How the in-plane stress of MgGeN2 (R3m) responds to biaxial strain in the (0001) plane

At which biaxial strain in the (0001) plane does MgGeN2 (R3m) have an in-plane stress of 2.8 GPa, to within 0.6 GPa? We address this with PET-OMAD-S calculations in UPET. Calculations could be carried out at -2, -1, +1 and +2 % and at no other settings.

We begin at +2 %. The result is 6.0 GPa. The result so far is too high. It is known that more stretching needs more tensile stress. The next run therefore uses −1 %. It gives −3.2 GPa. By a linear estimate, the target lies at roughly +1.0 %. The run is made at +1 %, the nearest available setting. It returns 3.2 GPa. The result falls within the tolerance. In total, the search took three runs.